### Which of the crystals that contain carbon reaches the wanted effective electron mass

Among 8 crystals that contain carbon, the one with an effective electron mass of 0.33 mₑ, within 0.02 mₑ, was sought by calculating one candidate after another with r2SCAN in the unnamed code. For each candidate, the minimum direct gap is already known from previous calculations and is shown below.

```
candidate         minimum direct gap (eV)
Si4SnC5 (I-4m2)                      1.57
GeC2O6 (C2)                          5.74
Si2GeCO8 (C2)                        5.53
AgC2N3 (Cmcm)                        3.60
HfSi7C8 (Pm)                         2.27
Sr6CSN2 (P4/mmm)                     0.34
SiC11 (Cm)                           2.84
LiCSN (R3m)                          5.34
```

The choice of candidates was guided by a trend seen earlier for crystals that contain carbon: where the minimum direct gap is larger, the effective electron mass is mostly larger as well.

GeC2O6 is taken first, and its effective electron mass comes to 0.76 mₑ.

Being too high, the result leads to SiC11, a candidate with a smaller minimum direct gap of 2.84 eV. Its calculation gives 0.61 mₑ.

Since the result lies above the target, the next candidate has a smaller minimum direct gap. It is Si4SnC5, at 1.57 eV, and it gives 0.29 mₑ.

A linear estimate from the two latest results places the target near a minimum direct gap of 1.73 eV, so HfSi7C8, whose minimum direct gap of 2.27 eV is the closest among those remaining, is next. It gives 0.60 mₑ.

No untried candidate lies in the range where the search now points. The results so far, read together with the guiding rule, indicate a minimum direct gap between 1.57 eV and 2.27 eV for the wanted crystal, and every candidate not yet computed lies outside it. The search therefore concludes here, with Si4SnC5 at 0.29 mₑ as the closest result.